Among 11 crystals of three elements, we look for one that reaches a Debye temperature of 157.62 K, within 20.00 K, calculating each candidate with SevenNet-l3i5 in SevenNet.

Earlier calculations provide the following values of the mean nearest-neighbour distance for the candidates.

| candidate | mean nearest-neighbour distance (Å) |
|---|---|
| TiAlRu2 (Heusler) | 2.640 |
| FeNi2Pt (P-6m2) | 2.496 |
| ZrAl6W (C2/m) | 2.703 |
| Sc2Zn3O6 (R3m) | 2.005 |
| MgAl2O4 (spinel) | 1.941 |
| TaNbN2 (Ama2) | 2.231 |
| ThPt2Si2 (Fmmm) | 2.600 |
| VCd2Ge (P4/mmm) | 2.874 |
| In3Te2S (P-3m1) | 2.994 |
| Ga2InN3 (P6_3mc) | 1.993 |
| ZrMoS8 (P422) | 2.248 |

The choice follows a trend from earlier results for crystals of three elements: those with a larger mean nearest-neighbour distance mostly have a lower Debye temperature.

The first candidate, ZrMoS8, gives 321.95 K.

Since the value is too high, we choose ThPt2Si2, with a larger mean nearest-neighbour distance of 2.600 Å. The calculation gives 238.93 K.

The last two points, on a straight line, place the target near a mean nearest-neighbour distance of 2.945 Å. We choose In3Te2S, whose mean nearest-neighbour distance of 2.994 Å comes closest, and obtain 175.75 K.

So the search ends here, with the crystal it looks for.